The question is at which biaxial strain in its plane the effective hole mass of BiSbTe3 (single layer) reaches 0.38 mₑ, within 0.04 mₑ. This can be answered with calculations using PBEsol in GPAW. Of all the settings one might want, only -1, -0.5, 0, +0.5 and +1 % can actually be computed.

The first run, at 0 %, gives 0.47 mₑ. Too high so far. To see which way the value moves, a second run at -0.5 % is needed, and it gives 0.46 mₑ. The direction was right, but the step was too short. At -1 % the result is 0.27 mₑ. No setting hits the target. The target of 0.38 mₑ lies between the results for -1 % and -0.5 %, which are neighbouring settings, but neither result is within tolerance. The closest is -0.5 %, with 0.46 mₑ. A straight line between the two results reaches the target at about -0.71 %.